For ZrW2Mo (P2/m), the goal is a mean nearest-neighbour distance of 2.762 Å within 0.002 Å, and PET-OMat-S calculations in UPET are used to find the shear strain between [001] and [010] that achieves it. Only the settings 0, +1.5, +3 and +4.5 % were available for the calculations, and any answer must be drawn from them.

We begin at 0 %, which yields 2.772 Å.

With the first run at a limit of the range and its value too high, the search could move in one direction only. It turned next to +1.5 %, and the result was 2.769 Å.

Drawing a straight line through the last two results places the target near +5.0 %. The run at +4.5 %, the nearest possible setting, gives 2.741 Å.

The results at +1.5 % and +4.5 % enclose the target, so +3 %, between them, is tried next. It yields 2.757 Å.

The search ended without a match. The target of 2.762 Å lies between the results for +1.5 % and +3 %, which are adjacent among the available settings, yet both miss it by more than the tolerance. The nearest result is 2.757 Å, for +3 %, and linear interpolation places the target at about +2.4 %.

Taken together, the runs form the sequence shown in the table below, from first to last.

| strain (%) | mean nearest-neighbour distance (Å) |
|---|---|
| 0 | 2.772 |
| 1.5 | 2.769 |
| 4.5 | 2.741 |
| 3 | 2.757 |